This part of the work searches over share of Hf replaced by Zr for Hf3WO8 (P-4m2) until its lattice parameter c matches 9.888 Å to within 0.003 Å, using LDA calculations in VASP. Runs are only possible at 0, 33.3, 66.7 and 100 %.

The first run, at 100 %, gives 9.922 Å. A value that is too high from the very end of the range narrows things down to one side. Our next run therefore used 33.3 %, and it returned 9.898 Å. A straight line through the last two runs reaches the target at about 6 %. The nearest setting we can use is 0 %, which gives 9.881 Å. No setting meets the tolerance. The neighbours 0 % and 33.3 % bracket the target of 9.888 Å, with 0 % nearer at 9.881 Å. Drawing a straight line between their results, we would expect 9.888 Å at about 14 %.